The task is to find the pressure at which the density of ZrAl4C4 (P-3m1) reaches 3.94 g/cm³, within 0.02 g/cm³. Calculations with r2SCAN in the unnamed code answer this. Calculations are available only at 0, 4, 8, 12 and 16 GPa.

The first run is at 0 GPa. It gives 3.86 g/cm³. A result that is too low calls for a change of setting. The change is chosen because pressure raises the density. 8 GPa is taken next. It yields 4.02 g/cm³. A linear estimate gives about 4.0 GPa. The run is made at 4 GPa, as close as the settings allow. The result is 3.95 g/cm³. The result matches the target of 3.94 g/cm³ within the tolerance. No further run is needed.